Crystals of space group R3m that contain nitrogen screened by formation energy

Which of 8 crystals of space group R3m that contain nitrogen has a formation energy of -0.53 eV/atom, within 0.05 eV/atom? The formation energy is calculated with revPBE in SIESTA 5.4.2, one candidate at a time.

The table below gives the mean nearest-neighbour distance of every candidate, taken from earlier calculations.

| candidate | mean nearest-neighbour distance (Å) |
|---|---|
| AlIn4As2N3 | 2.27 |
| Al8As4P3N | 2.29 |
| LaCuNCl | 2.09 |
| TiTaNb2N4 | 2.18 |
| ZrTaNb2N4 | 2.22 |
| TaNb2VN4 | 2.17 |
| AlIn4Sb2N3 | 2.37 |
| AlIn4P2N3 | 2.24 |

Previous results for crystals of space group R3m that contain nitrogen suggest a link: a larger mean nearest-neighbour distance mostly comes with a higher formation energy. The choice of candidates follows this.

The search starts with AlIn4Sb2N3, which gives -0.07 eV/atom. The value lies above the target, so the next candidate needs a smaller mean nearest-neighbour distance. Al8As4P3N, with 2.29 Å, gives -0.53 eV/atom. This crystal meets the target, which ends the search after two runs.